In this exercise we look among 12 crystals that contain lead for one with a maximum atomic spin moment of 1.6 μB, within 0.3 μB. The maximum atomic spin moment is calculated for one candidate at a time with PBE+U in VASP.

The following table shows the volume per atom for each candidate, as obtained in earlier calculations.

| candidate | structure | volume per atom (Å³) |
|---|---|---|
| NaV2PbF9 | C2/c | 14.1 |
| FeSi2Pb2O7 | P-42_1m | 15.2 |
| V2CdPb2O8 | P2_1/m | 16.8 |
| V3PbO4F6 | Fm-3m | 10.3 |
| V2ZnPb3O9 | P-3m1 | 12.7 |
| Gd2Au2Pb | P4/mbm | 25.2 |
| Gd2Cu2Pb | P4/mbm | 22.7 |
| V4SnPb5O15 | Cm | 14.8 |
| CoPbBO4 | Pnma | 11.6 |
| Ni6PbO8 | I4/m | 14.1 |
| Gd14Pb3P12 | R3 | 24.3 |
| Fe6PbO8 | I4/mmm | 15.1 |

For crystals that contain lead, earlier results suggest that a larger volume per atom mostly goes with a larger maximum atomic spin moment. This trend helps us decide which candidate to try next.

We begin the search with CoPbBO4, obtaining a maximum atomic spin moment of 0.0 μB. Because the value is below the target, we look for a larger volume per atom and take Ni6PbO8 (14.1 Å³). Its result is 1.7 μB. With this result the search is over, because this crystal is the one being sought.